The mean nearest-neighbour distance of GaInAsP (P3m1) as a function of biaxial strain in the (0001) plane

At which biaxial strain in the (0001) plane does the mean nearest-neighbour distance of GaInAsP (P3m1) come to 2.452 Å, within 0.002 Å? We answer this with GFN1-xTB calculations in tblite 0.8.0. Calculations are available only at -2.4, -1.2, 0, +1.2 and +2.4 %.

A first run at 0 % returns 2.478 Å. It is known that stretching a crystal usually moves its atoms apart. As the result was too high, the search moved to −2.4 % and obtained 2.453 Å. This result lies within the tolerance, which ends the search after two runs.